The aim is to find the pressure at which KHf2BiO6 (Amm2) has a lattice parameter c of 5.83 Å to within 0.01 Å. Each run is an r2SCAN calculation in VASP. Only 0, 5, 10 and 15 GPa can be used as settings for the runs.

Starting from 15 GPa gives 5.70 Å.

Because pressure usually shortens the lattice parameters, a value that is too low points to 5 GPa as the next setting. That run gives 5.83 Å. That matches the target of 5.83 Å within the tolerance, and the search stops here.